The aim was to find the pressure for which the minimum direct gap of Na2Se (antifluorite) equals 3.08 eV within 0.02 eV. All runs used HSE06@PBE in GPAW 26.7.0. These calculations were performed on structures relaxed earlier with PBEsol. Calculations are available only at the following settings: 0, 1, 2 and 3 GPa.

The search started at 0 GPa with a result of 2.96 eV. A value below the target at the limiting setting restricted the search to the settings on the opposite side. Accordingly, 2 GPa was chosen for the second run, and it gave 3.18 eV. From a linear estimate based on the last two runs, the target should be reached near 1.1 GPa. The run at 1 GPa, the nearest available setting, gives 3.08 eV. With the target of 3.08 eV reproduced within the tolerance, the search is complete.